At which share of S replaced by Se does the volume per atom of YS (rock salt) reach 23.0 Å³, within 0.1 Å³? This section answers the question with PBEsol calculations in Quantum ESPRESSO. Calculations are available at 0, 25, 50, 75 and 100 % and at no other settings.

At 0 %, the first run gives a value of 20.3 Å³.

The first run was made at an extreme setting, and the result was below the target. This leaves settings on one side only. We therefore try 50 % next and obtain 21.7 Å³.

The last two runs define a straight line, which crosses the target at about 96 %. At 100 %, the nearest available setting, the result is 23.0 Å³.

With this result close enough to 23.0 Å³, the search ends after three runs.